A target electron affinity among films with (100) faces

The aim was to find, among 13 films with (100) faces, one whose electron affinity is 2.53 eV to within 0.09 eV, calculating candidates one after another with RPBE in GPAW 26.7.0. The geometries used here come from earlier relaxations with PBEsol.

The band gap of every candidate is available from earlier calculations and is collected here.

\begin{tabular}{lrrr}
\hline
candidate & crystal structure & film & band gap (eV) \\
\hline
AgIO4(100) & I-42m & 7.8 Å & 0.466 \\
Al3InO6(100) & – & 12 Å, In at the surface & 3.234 \\
Al3BiAs2(100) & I-4m2 & 8.3 Å & 0.447 \\
SiO2(100) & Pna2\_1 & 5.1 Å & 5.759 \\
Al3GaO6(100) & – & 12 Å, Ga at the surface & 3.831 \\
Si5Ge2C3(100) & C2 & 11.4 Å & 0.321 \\
Sr2ZrTiO6(100) & I4/m & 11.2 Å & 2.969 \\
Sn2SeS(100) & Pmn2\_1 & 6.2 Å & 0.654 \\
GaInTe5(100) & I-4 & 11.9 Å & 1.030 \\
HfO2(100) & P4\_2/nmc & 5.3 Å & 2.529 \\
AlGa3O6(100) & – & 12 Å, Al at the surface & 2.602 \\
K2PtH4(100) & I4/mmm & 14.2 Å & 2.664 \\
Zr3Se2O4(100) & – & 8 Å, Se at the surface & 1.945 \\
\hline
\end{tabular}

The choice is guided by earlier results for films with (100) faces, in which a larger band gap mostly came with a smaller electron affinity. The first candidate is GaInTe5(100), whose electron affinity comes out as 4.23 eV. The result exceeds the target, so the next choice was Al3GaO6(100), with its larger band gap of 3.831 eV. It gives 3.15 eV. A linear estimate from the last two results points to a band gap of about 5.439 eV. Among those left, SiO2(100) (5.759 eV) is closest, with a result of 2.50 eV. That is close enough to the target, 2.53 eV, and the search ends with this crystal after three runs.